The question was which of 11 films with (11-20) faces came to an electron affinity of 0.86 eV, within 0.10 eV. Candidates were calculated one after the other with vdW-DF-cx in SIESTA 5.4.2. Geometry: relaxed with PBE prior to the calculations recorded here.

For each candidate the band gap had been calculated before. The table gives these values.

```
candidate,crystal structure,film,band gap (eV)
AlN(11-20),–,"8 Å, Al at the surface",2.73
Zn2CdHgS4(11-20),P3m1,4.0 Å,2.50
BaSrO2(11-20),R-3m,9.6 Å,1.73
MgZn2Te3(11-20),P3m1,8.9 Å,2.18
ZnBe3Te2S2(11-20),R3m,3.8 Å,3.28
GaInN2(11-20),R3m,6.8 Å,0.85
Ga3AsP2(11-20),P3m1,7.9 Å,1.20
Al4SiC2(11-20),R-3m,3.6 Å,0.70
CdHgSeS(11-20),P3m1,8.6 Å,1.38
CsRbICl(11-20),R3m,5.1 Å,4.26
Al3In2N5(11-20),–,"8 Å, In at the surface",0.96
```

For films with (11-20) faces, earlier results showed band gap and electron affinity moving in opposite directions: where the band gap was larger, the electron affinity was mostly smaller. The candidates were chosen accordingly. A first calculation on CdHgSeS(11-20) gave an electron affinity of 4.46 eV. To bring the value down toward the target, a larger band gap was tried: ZnBe3Te2S2(11-20), at 3.28 eV, which gave 2.81 eV. Above target, so the search went to CsRbICl(11-20), whose band gap of 4.26 eV is larger. Result: 0.86 eV. Its result lay within the tolerance, so this was the crystal looked for. The search ended after three runs.